# Density of Ti2N (rutile) as a function of strain along [100] under uniaxial stress

MACE-MPA-0 calculations in MACE locate the strain along [100] under uniaxial stress that gives Ti2N (rutile) a density of 4.992 g/cm³, within 0.006 g/cm³. The available runs cover -3, -1.5, 0, +1.5 and +3 % and no settings in between.

A first calculation at 0 % returns 4.935 g/cm³.

The current result is too low, and stretching a crystal usually lowers its density. The search therefore tries -1.5 % next and obtains 4.965 g/cm³.

From the last two runs, a linear estimate gives about -2.8 %. The closest setting is -3 %, and it gives 4.995 g/cm³.

The result lies within the tolerance, which ends the search after three runs.